Using VASP 6.6.1 with PBEsol, runs at several values of the biaxial strain in the (001) plane are made until the mean nearest-neighbour distance of YNi2Si2 (I4/mmm) is within 0.002 Å of 2.433 Å. Runs are available only at the following settings: 0, +0.75, +1.5 and +2.25 %.

The first run, at 0 %, gives 2.428 Å.
The value so far is too low. Since stretching a crystal usually moves its atoms apart, the next setting to try is +0.75 %, and it gives 2.436 Å.
The search ends without a match. Settings 0 % and +0.75 % are neighbours, and the target of 2.433 Å falls between their results, yet both miss the tolerance. The nearer one is +0.75 %, which gives 2.436 Å. Drawing a straight line between the two results puts 2.433 Å at roughly +0.47 %.